We want to find the biaxial strain in its plane at which WTeSe (single layer) has a band gap of 1.247 eV, within 0.030 eV. The runs are done with PBE in the unnamed code. Keep in mind that calculations are available only at 0, +1.5, +3 and +4.5 %, so the answer has to be one of these settings.

Starting at +3 %, we find 0.949 eV. Too low. To learn which direction helps, we make a second run at +4.5 % and obtain 0.700 eV. The linear estimate through the last two runs is about +1.2 %. At +1.5 %, the nearest setting available, the result is 1.187 eV. Since the last step helped but did not reach the target, we push on to 0 % and get 1.351 eV. Between 0 % and +1.5 % there is no further setting to try, and neither of them is within the tolerance of the target, which lies between their results. The best we can report is +1.5 %, giving 1.187 eV. If we draw a straight line between the two results, it crosses 1.247 eV near +1.0 %.